Adjusting the biaxial strain in the (001) plane to obtain a chosen minimum optical phonon frequency for SiO2 (rutile)

The question addressed by these PBE calculations in VASP is at which biaxial strain in the (001) plane the minimum optical phonon frequency of SiO2 (rutile) equals 227.2 cm⁻¹, within a tolerance of 0.1 cm⁻¹. Runs can be performed at -3, -1.5, 0, +1.5 and +3 %, and at no settings in between.

The first run, at 0 %, gives 223.0 cm⁻¹. The first value lies below the target, but with only one point the direction is unclear. A second run at -3 % gives 214.2 cm⁻¹. A straight line through the last two runs reaches the target at about +1.4 %. The nearest available setting is +1.5 %, which gives 226.8 cm⁻¹. The last step brought the value closer but not far enough, so +3 % is tried next, with a result of 227.1 cm⁻¹. Since this falls within the tolerance, the search is finished.